Which of 8 films with (010) faces has an ionisation energy of 5.3 eV, within 0.1 eV? We answer this by calculating the ionisation energy of one candidate after another with PBEsol in VASP 6.6.1. The mean nearest-neighbour distance of each candidate is known from earlier calculations and is listed below.

| candidate | crystal structure | film | mean nearest-neighbour distance (Å) |
|---|---|---|---|
| Bi2Sb2Te3Se3(010) | C2/m | 8.4 Å | 2.722 |
| LaAsTe(010) | Pnma | 4.1 Å | 2.763 |
| ZnWO4(010) | P2/c | 11.4 Å | 1.868 |
| Al2GaAs2P(010) | Imm2 | 11.9 Å | 2.391 |
| AgIrTe4(010) | P2_1/c | 6.6 Å | 2.639 |
| Sc4AlInN6(010) | C2/m | 14.1 Å | 2.109 |
| KIO3(010) | P2_1/m | 6.4 Å | 1.978 |
| AlGa3As2P2(010) | Cm | 7.9 Å | 2.361 |

Earlier results for films with (010) faces show that those with a larger mean nearest-neighbour distance mostly have a lower ionisation energy. This guides the choice of candidates. As the first candidate, LaAsTe(010) has an ionisation energy of 4.9 eV. The value is too low. We therefore turn to AgIrTe4(010), whose mean nearest-neighbour distance is smaller at 2.639 Å, and obtain 4.7 eV. Contrary to the rule of thumb, AgIrTe4(010) moved the result away from the target. The mean nearest-neighbour distance thus does not determine the outcome alone, and the search goes on. Since the result falls short of the target, the next candidate has a smaller mean nearest-neighbour distance. This is Al2GaAs2P(010) (2.391 Å), which gives 5.3 eV. The search is thus complete after three runs, with this crystal as the result.